## Search over volume per atom for a prescribed pressure of Te (fcc)

The aim here is to find the volume per atom for which Te (fcc) has a pressure of -6 GPa, to within 1 GPa. Calculations were carried out with VASP at the PBEsol level. Runs are available at 23.608, 24.681, 27.901 and 30.047 Å³ and at no other settings.

The initial setting of 27.901 Å³ results in -2 GPa.

Because a smaller volume means a higher pressure, a result that is too high points towards 30.047 Å³. The calculation at that setting gives -6 GPa. With the target of -6 GPa now matched within the tolerance, the search ends after two runs.